Here I looked for the biaxial strain in the (0001) plane that gives MoS2 (P6_3/mmc) a strain normal to the plane of -0.6 %, allowing a deviation of 0.1 %. All runs used r2SCAN+D3(BJ) in the unnamed plane-wave code. Since the calculations can only be done at -1.6, -0.8, +0.8 and +1.6 %, the question really comes down to which of these settings gets closest.

Starting at -0.8 %, the value is 0.3 %. The current result is too high, and a crystal that is stretched in a plane usually gets thinner across it. Putting those two together, the next setting to try was +0.8 %. It gave -0.3 %. From the last two runs, a linear estimate gives about +1.60 %. Taking the nearest available setting, +1.6 %, the result is -0.6 %. That is close enough to -0.6 %, so no further runs were needed.